For PbTe (rock salt), I searched for the share of Te replaced by S that gives a lattice parameter a of 6.537 Å within 0.030 Å, using r2SCAN in VASP. Only 0, 25, 50, 75 and 100 % can be run, and nothing in between.

First run, at 25 %: 6.420 Å.

Too low. With a single point the direction is unknown, so a second run at 50 %: 6.291 Å.

A straight-line estimate through the last two runs gives about 2 %. Running the nearest setting, 0 %, yields 6.535 Å.

That is close enough to 6.537 Å to be within the tolerance, so no further runs are needed.